Data on ScV2BrN2 (P-6m2): strain along [1-100] under uniaxial stress and the resulting density of states near the Fermi level

The question is which strain along [1-100] under uniaxial stress gives ScV2BrN2 (P-6m2) a density of states near the Fermi level of 0.775 states/eV per atom, within 0.004 states/eV per atom. It is answered by calculations with optB88-vdW, carried out in VASP. Calculations are available only at the following settings: 0, +1.5, +3 and +4.5 %.

The first run, at +3 %, gives 0.833 states/eV per atom.

This is too high, and one run does not show which way to move, so a second run is made at +1.5 %. It gives 0.803 states/eV per atom.

A linear estimate based on the last two runs gives about +0.1 %. Taking the nearest available setting, 0 %, the result is 0.777 states/eV per atom.

The result agrees with the target of 0.775 states/eV per atom within the tolerance, so the search stops here.